We screen 15 crystals that contain niobium for a mean nearest-neighbour distance of 2.809 Å, with a tolerance of 0.030 Å. Each calculation uses PET-OMat-S in UPET and treats a single candidate. Each candidate is listed with its known mean atomic mass.

```
candidate   structure  mean atomic mass (u)
HfNb3N4          Imm2                 64.15
NbV3O10          Amm2                 28.98
TaNbAs2          Imm2                105.92
TaNb4N5          R-3m                 62.26
TaNbW            P3m1                152.57
TiNbCr2N2        P4mm                 45.46
Nb2MoSi6         C222                 50.03
Ta2NbCr3C6       Pmmm                 56.91
Nb3AsP2            Cc                 69.26
NbMnB2           Amm2                 42.37
Nb2W        CdI2 type                123.22
Hf4NbC5        I4/mmm                 86.69
Nb3W             P2/m                115.64
NbV3W2C3           R3                 72.16
Hf2Nb3C2N3       C2/m                 70.17
```

Among crystals that contain niobium, those with a higher mean atomic mass mostly have a larger mean nearest-neighbour distance, according to earlier results. The search uses this trend.

Our first candidate, Nb3AsP2, yields 2.552 Å.

The result undershoots. A higher mean atomic mass should help, so we take TaNbAs2 (105.92 u). It returns 2.629 Å.

This falls short of the target. The next candidate has a higher mean atomic mass. We choose Nb2W, with 123.22 u, which yields 2.826 Å.

The search is complete after three runs, as this crystal meets the target within the tolerance.